This memo records a search for the pressure at which HfTa2NbN4 (Cmmm) reaches a lattice parameter c of 3.110 Å, give or take 0.001 Å. All runs use PET-MAD-S 1.6 in UPET. For this check, calculations are possible at 0, 1.5, 3, 4.5 and 6 GPa only, and I cannot add intermediate settings.

A first calculation at 0 GPa yields 3.134 Å.
Status: the value is too high. From physics, pressure usually shortens the lattice parameters. I therefore ran 1.5 GPa next, which returned 3.128 Å.
From the last two runs, a linear estimate points to about 6.0 GPa, so I chose 6 GPa as the nearest available setting. It gives 3.110 Å.
That meets the target within tolerance. I ended the search after three runs.